### A target band gap among crystals that contain lithium

Goal: among 15 crystals that contain lithium, find one whose band gap is 2.771 eV within 0.200 eV. Method: PBE+D3(BJ) calculations in the unnamed plane-wave code, one candidate after another. For every candidate, the mean atomic mass is already known. It is listed in the table below.

```
candidate              mean atomic mass (u)
LiAlTe2 (Amm2)                        72.28
Li3AgAuCl5 (Imm2)                     50.29
LiH3CS3 (Pna2_1)                      14.77
LiGeH3O3 (Pna2_1)                     16.32
LiSbO2 (P3m1)                         40.17
Li3AgAuH5 (Imm2)                      33.07
LiAsF4 (C2/m)                         26.31
LiTi3S6 (P-3m1)                       34.29
Li2TaNbN2Cl2 (P-6m2)                  48.33
LiGaSeS (P3m1)                        46.92
LiSiH3O3 (Pna2_1)                     10.76
LiBiBr2Cl2 (Cmmm)                     74.44
LiBiO2 (P4mm)                         61.98
LiHO (Cmcm)                            7.98
Li2TaNbAs2Cl2 (P-6m2)                 63.56
```

For crystals that contain lithium, earlier results give a useful rule: when the mean atomic mass is higher, the band gap is mostly smaller. The choice below follows this rule.

Candidate 1 is Li2TaNbN2Cl2, with a calculated band gap of 0.000 eV.

The result is below the target. The next choice is a crystal with a lower mean atomic mass: LiSiH3O3, at 10.76 u. It gives 4.636 eV.

Linear estimate: a mean atomic mass of about 25.87 u. Nearest candidate left: LiAsF4, with 26.31 u. Result: 2.646 eV.

No further crystals need to be checked, because this result is within the tolerance. This crystal is the one that was looked for.